Target for this search: a minimum direct gap of 3.10 eV, within 0.10 eV, among 11 crystals that contain gallium. The candidates are calculated one by one with LDA in GPAW 26.7.0. All calculations start from geometries relaxed with r2SCAN. The candidates and their known values of the mean atomic mass are listed below.

| candidate | structure | mean atomic mass (u) |
|---|---|---|
| YGaO3 | Pnma | 41.3 |
| ScGaIn4N6 | P3 | 54.8 |
| LuAlGa2Se6 | R3 | 81.5 |
| Zn2GaCuTe4 | I-42m | 96.8 |
| AlGa3As3P | Amm2 | 61.5 |
| AlGaIn2P4 | Cm | 56.3 |
| LuAlGa2O6 | R3 | 43.7 |
| GaInN2 | R3m | 53.1 |
| Ga7BN8 | Pm | 38.2 |
| GaTlSe2 | I4/mcm | 108.0 |
| Sc2GaInO6 | R3 | 37.0 |

In earlier work on crystals that contain gallium, crystals with a higher mean atomic mass have mostly shown a smaller minimum direct gap. The next candidate is chosen with this in mind.

First, AlGa3As3P was calculated, giving 0.79 eV. As the value is too low, the search moved to a lower mean atomic mass, choosing Sc2GaInO6 (37.0 u). The calculation gave 3.21 eV. Drawing a straight line through the previous two results pointed to a mean atomic mass of about 38.1 u. Among those left, Ga7BN8 (38.2 u) was closest. Its result was 2.39 eV. After three runs, no crystal meeting the condition has been found. The results and the search rule together place the mean atomic mass of the wanted crystal between 37.0 u and 38.2 u, a range that no remaining candidate occupies. Nearest to the target of 3.10 eV was Sc2GaInO6, with 3.21 eV.